# Fermi velocity of CdTe (rock salt) as a function of biaxial strain in the (001) plane

At which biaxial strain in the (001) plane does the Fermi velocity of CdTe (rock salt) reach 6.45 ×10⁵ m/s, within 0.07 ×10⁵ m/s? rSCAN calculations in VASP are used to find out. Runs are restricted to -4.5, -3, -1.5 and 0 %, with no intermediate settings possible.

Starting from -3 % gives 5.58 ×10⁵ m/s.

The result falls short of the target. A run at 0 % shows which way to move, giving 5.12 ×10⁵ m/s.

That step moved away from the target. On the other side, -4.5 % gives 6.45 ×10⁵ m/s.

With the result this close to 6.45 ×10⁵ m/s, within the tolerance, no further runs are needed. The search took three runs.

The runs, in the order in which they were made:

```
strain (%)  mean Fermi velocity (×10⁵ m/s)
-3                                    5.58
0                                     5.12
-4.5                                  6.45
```